We look for the pressure that gives Al2GaInSb4 (Pmm2) a change in volume per atom of -3.49 %, within 0.20 %. Each run is a PBEsol calculation in GPAW 26.7.0. Runs were possible at a fixed set of settings only. These were 1, 2, 3 and 4 GPa.

A first calculation at 1 GPa gives -1.85 %. The search began at an extreme setting. The result came out too high. Only settings on one side can bring it down, so 3 GPa is next. The new value is -5.06 %. Fitting a straight line to the last two runs gives about 2.0 GPa. So the next run is at 2 GPa. It gives -3.52 %. The value is within the tolerance. No further runs are needed.